Among 15 crystals of space group P-3m1, one with a volume per atom of 21.01 Å³, within 0.60 Å³, is sought. Candidates are calculated one at a time with LDA in VASP.

The table gives the known mean atomic mass of each candidate.

\begin{tabular}{lr}
\hline
candidate & mean atomic mass (u) \\
\hline
Pb2Bi2Se5 & 136 \\
ZnPt2Se3 & 115 \\
HgPt2Se3 & 138 \\
Zr2WN3 & 68 \\
GaInCu2O4 & 47 \\
Ba2LaRu3O9 & 57 \\
Ga2Ge2S5 & 49 \\
Sb2Te & 124 \\
CdPt2Se3 & 123 \\
SrMg2N2 & 33 \\
CuAg5Sn6 & 110 \\
Cs2SnF6 & 55 \\
NaAg2Au2P4 & 84 \\
CoCu2Ag3Sn6 & 102 \\
TaVCrC & 74 \\
\hline
\end{tabular}

Since earlier results for crystals of space group P-3m1 mostly pair a higher mean atomic mass with a larger volume per atom, the search is steered accordingly.

The first candidate is TaVCrC, with a volume per atom of 11.76 Å³. Since the result is too low, Pb2Bi2Se5 is taken next, with its higher mean atomic mass of 136 u. It gives 27.47 Å³. A straight line through the two latest results suggests a mean atomic mass near 111 u. The remaining crystal closest to it is CuAg5Sn6 (110 u), with a result of 21.05 Å³. This crystal is therefore the one sought, found after three runs.